**A search among crystals of space group R3m for a chosen effective electron mass**

Using GFN1-xTB in tblite, we calculate the effective electron mass of 8 crystals of space group R3m one by one until a value of 3.6 mₑ, within 0.1 mₑ, is found. The geometries entering these calculations come from an earlier relaxation with PBEsol.

The table below lists the band gap of each candidate, as known from earlier calculations.

| candidate | band gap (eV) |
|---|---|
| TiSi6C7 | 0.398 |
| Si13Ge | 0.368 |
| Si7Ge | 0.309 |
| HfSi6C7 | 1.423 |
| Si6GeC7 | 2.245 |
| Si2C3 | 0.959 |
| Si9Ge | 0.345 |
| Si4SnC5 | 2.181 |

Among crystals of space group R3m, a larger band gap mostly goes with a larger effective electron mass, as earlier results show. This tells us which candidates to try first. The search opens with TiSi6C7, which gives 1.7 mₑ. Too low. Following the rule of thumb, we move to a larger band gap and calculate HfSi6C7 (1.423 eV), which gives 3.6 mₑ. The result agrees with the target within the tolerance, so the search ends with this crystal.